What biaxial strain in the (001) plane gives Sr2ZrSnO6 (I4/m) the wanted band gap

Question: at which biaxial strain in the (001) plane does the band gap of Sr2ZrSnO6 (I4/m) reach 4.62 eV, within 0.01 eV? I answer it with r2SCAN+rVV10 calculations in VASP. The structures were relaxed beforehand with r2SCAN, not with the method used here. The settings available to me are -0.75, 0, +0.75 and +1.5 %, and no others.

First run at 0 %: 4.76 eV. The value is above the target, but one point is not enough to know which way to go. At +0.75 % I get 4.69 eV. Drawing a straight line through the last two results, I expect the target near +1.50 %. I run the closest setting, +1.5 %, and get 4.61 eV. That is within the tolerance, so I stop here after three runs.

Table of all runs so far, in the order made:

```
strain (%),band gap (eV)
0,4.76
0.75,4.69
1.5,4.61
```